This search covers 13 crystals of space group R-3m. It looks for a mean nearest-neighbour distance of 2.2526 Å, within 0.0200 Å. Each run is a PBE calculation in CP2K 2026.2 for a single candidate. The candidates and their known mean atomic masses are as follows.

\begin{tabular}{lr}
\hline
candidate & mean atomic mass (u) \\
\hline
AuPd & 151.7 \\
Zr3NbC4 & 51.8 \\
Co3NiSi8 & 38.3 \\
NaHF2 & 15.5 \\
CuAg3Ru4 & 98.9 \\
CdPb3Se4 & 131.2 \\
SrLi4P2 & 25.3 \\
NbW4 & 165.7 \\
CuMo & 79.7 \\
LiCuCl2 & 35.3 \\
NiCu & 61.1 \\
HfTiGe2 & 92.9 \\
HfNiSi4 & 58.3 \\
\hline
\end{tabular}

Earlier results for crystals of space group R-3m show a trend. Those with a higher mean atomic mass mostly have a larger mean nearest-neighbour distance. This guides the choice of candidates. The first candidate is CuMo. Its mean nearest-neighbour distance comes out as 2.6772 Å. Since the value is too high, SrLi4P2 follows. Its mean atomic mass of 25.3 u is lower. The calculation gives 2.6109 Å. Too high. The next pick is NaHF2, whose mean atomic mass is lower, at 15.5 u. It gives 1.4556 Å. Outcome: no crystal found. Range expected for the mean atomic mass: 15.5 u to 25.3 u. This range follows from the results so far and the search rule. No untried candidate lies within it. Closest result: 2.6109 Å, obtained for SrLi4P2. Runs made in total: three runs.